The search covers 13 crystals of space group R3m. Elastic constant C11 is calculated successively with PBE in the unnamed code until a value within 9.0 GPa of 63.4 GPa is found. Earlier calculations give the following volume per atom for each candidate.

```
candidate	volume per atom (Å³)
Zn2AlGaIn2O8	11.862
V2MnCoP2	12.855
MgAlInO4	11.520
InAlSb2	33.171
In4P3N	23.762
GaIn4Sb5	35.234
Mg4TeSe3	28.693
V2MnCoBi2	17.681
Al2Ga3As4P	23.047
Ga5As2P3	21.960
ZnCdO2	14.470
V2MnCoAs2	14.061
V2MnCoSb2	16.407
```

Earlier results for crystals of space group R3m show that those with a larger volume per atom mostly have a lower elastic constant C11. This guides the choice of candidates.

The first candidate is V2MnCoBi2. Its elastic constant C11 is 168.1 GPa. The result exceeds the target. The next choice, In4P3N, has a larger volume per atom of 23.762 Å³ and gives 103.5 GPa. Fitting a straight line to the last two points gives a volume per atom of about 27.537 Å³. Mg4TeSe3, at 28.693 Å³, is the nearest match left. It yields 66.0 GPa. The crystal sought has been found, after three runs.